In search of the right strain along [11-20] under uniaxial stress: the maximum zone-centre phonon frequency without LO shift of Ta2Al3Co (R-3m)

Calculations with PBEsol, performed in the unnamed plane-wave code, are used to locate the strain along [11-20] under uniaxial stress at which Ta2Al3Co (R-3m) has a maximum zone-centre phonon frequency without LO shift of 557 cm⁻¹, within 1 cm⁻¹. Calculations are available only at the following settings: -0.5, 0, +0.5 and +1 %.

The first run, at 0 %, gives 552 cm⁻¹. The result is too low. To learn which way the value moves, a second calculation is made at -0.5 %, which returns 557 cm⁻¹. The value is acceptably close to 557 cm⁻¹, and no further runs are required.